A wanted elastic constant C13 among crystals that contain scandium

Which of 15 crystals that contain scandium has an elastic constant C13 of 140.5 GPa, within 4.0 GPa? We calculate the elastic constant C13 with PBEsol in Quantum ESPRESSO, one candidate at a time.

Earlier calculations give the mean nearest-neighbour distance of each candidate:

| candidate | structure | mean nearest-neighbour distance (Å) |
|---|---|---|
| ScAlN2 | P4/nmm | 2.0150 |
| Sc4C3 | R-3m | 2.1774 |
| Sc2AlInN4 | R3m | 2.1841 |
| ScGaAsP | R3m | 2.4355 |
| Y2ScGaN4 | R-3m | 2.2759 |
| ScGaN2 | P4/mmm | 2.1792 |
| YSc2InN4 | R-3m | 2.2813 |
| Y3Sc2InN6 | P-3m1 | 2.3284 |
| Sc2InN3 | I-4m2 | 2.1016 |
| YSc2InN4 | P4mm | 2.2228 |
| ScAlGa2N4 | P-42m | 1.9424 |
| YSc2N3 | I4/mmm | 2.2103 |
| NaScF4 | R-3m | 2.1218 |
| Sc2AlGaN4 | P3m1 | 1.9746 |
| YScN2 | P4/mmm | 2.3366 |

Earlier results on crystals that contain scandium guide the selection. Where the mean nearest-neighbour distance is larger, the elastic constant C13 is mostly lower. For YScN2, the first candidate, the calculation gives 90.6 GPa. Since the value is too low, we choose Sc2InN3, whose mean nearest-neighbour distance is smaller at 2.1016 Å. Its result is 127.0 GPa. A linear estimate points to a mean nearest-neighbour distance of roughly 2.0144 Å. The closest remaining candidate is ScAlN2, with 2.0150 Å. It yields 139.9 GPa. This crystal is the one the search looks for, and the search ends after three runs.